### Selection of a crystal with a target minimum direct gap from sheets that contain bromine

From a set of 9 sheets that contain bromine, a crystal with a minimum direct gap of 1.953 eV, allowing a deviation of 0.050 eV, is to be found. Each candidate is calculated individually in the unnamed code at the rVV10 level. Values of mean nearest-neighbour distance from earlier calculations are given for each candidate in the following table.

```
candidate	form	mean nearest-neighbour distance (Å)
NbBr2O	2 layers	2.26
GeSnI2Br2	2 layers	2.97
In2Bi2As3Br3	single layer	2.77
Ga2Bi2As3Br3	single layer	2.59
MoTe4Br	single layer	2.82
GePbI2Br2	3 layers	2.99
PbBr2	2 layers	3.08
Al2Bi2As3Br3	single layer	2.53
Ge2BrN	2 layers	2.20
```

Earlier results for sheets that contain bromine show that those with a larger mean nearest-neighbour distance mostly have a larger minimum direct gap. This is used to guide the choice of candidates.

1. For PbBr2, the first candidate, the calculated minimum direct gap is 2.562 eV.
2. A smaller mean nearest-neighbour distance is sought in the next candidate because the last result lies above the target. This leads to In2Bi2As3Br3, with 2.77 Å, which gives 0.611 eV.
3. Drawing a straight line through the last two points, the target should sit near a mean nearest-neighbour distance of 2.98 Å. GeSnI2Br2 is nearest among those left, with 2.97 Å, and comes out at 1.860 eV.
4. From the last two results, a linear estimate points to a mean nearest-neighbour distance of roughly 2.98 Å. Among those left, GePbI2Br2 is closest with 2.99 Å. It returns 1.940 eV.

This crystal is therefore accepted as the one looked for, and the search is concluded.